**The strain along [001] under uniaxial stress needed for a target volume per atom in YAlO3 (Imma)**

We want the strain along [001] under uniaxial stress at which YAlO3 (Imma) has a volume per atom of 10.47 Å³, to within 0.01 Å³. To find it we run SevenNet-0 in SevenNet at several settings. Calculations can be done at -0.75, 0, +0.75 and +1.5 %, and at no other setting.

A first calculation at 0 % yields 10.44 Å³.

Our last value was too low, and since stretching a crystal usually gives it more volume, we know where to look next. The run at +1.5 % gives 10.50 Å³.

From the last two runs, a straight line predicts the target at roughly +0.75 %. The nearest setting on offer is +0.75 %. It yields 10.47 Å³.

That meets the target of 10.47 Å³ within the tolerance, so no further runs are needed.